Finding the strain along [1-100] under uniaxial stress that gives HfTaSnTe6 (P3m1) a chosen density

Which strain along [1-100] under uniaxial stress gives HfTaSnTe6 (P3m1) a density of 7.630 g/cm³, within 0.010 g/cm³? We answer this with rev-vdW-DF2 calculations in VASP 6.6.1. Here the calculation accepts only a few settings, namely -3, -1.5, 0, +1.5 and +3 %.

We start with 0 % and obtain 7.729 g/cm³. So far the result is too high. We know that stretching a crystal usually lowers its density. This points us to +1.5 %, and the run there gives 7.676 g/cm³. A straight line through the last two runs reaches the target at about +2.8 %. The nearest available setting is +3 %, which gives 7.629 g/cm³. After three runs, +3 % gives 7.629 g/cm³, which meets the target.